We have been working through 11 crystals of space group Cmmm that contain tantalum to find one with a maximum zone-centre phonon frequency without LO shift of 365.3 cm⁻¹, within 20.0 cm⁻¹, by calculating the maximum zone-centre phonon frequency without LO shift of each candidate in turn with MACE-MPA-0 in MACE 0.3.16. For each of the candidates, the volume per atom is available from previous calculations, as shown below.

| candidate | volume per atom (Å³) |
|---|---|
| NaLiTa2S6 | 20.84 |
| Ta5NbC6 | 11.22 |
| NaLiTa2O6 | 11.97 |
| TaAlCo | 14.27 |
| NaLiTa2Se6 | 24.04 |
| TaSO | 15.49 |
| TaCr | 15.00 |
| TaAsS4 | 21.52 |
| ScTaO4 | 12.17 |
| Ta5MoC6 | 11.09 |
| Li2Ta | 17.16 |

Within crystals of space group Cmmm that contain tantalum, earlier results show the volume per atom and the maximum zone-centre phonon frequency without LO shift moving in opposite directions for the most part, with a larger volume per atom mostly meaning a lower maximum zone-centre phonon frequency without LO shift, and this informed the order of the search. The search opened with TaSO, which gave 569.0 cm⁻¹. Since the value lay above the target, the next candidate was NaLiTa2S6, which has a larger volume per atom of 20.84 Å³, and its calculation returned 402.2 cm⁻¹. A linear estimate from the latest two points places the target at a volume per atom of about 22.02 Å³, and TaAsS4, whose volume per atom of 21.52 Å³ is closest among those left, gave 361.1 cm⁻¹. That matches the target of 365.3 cm⁻¹, and the search was complete.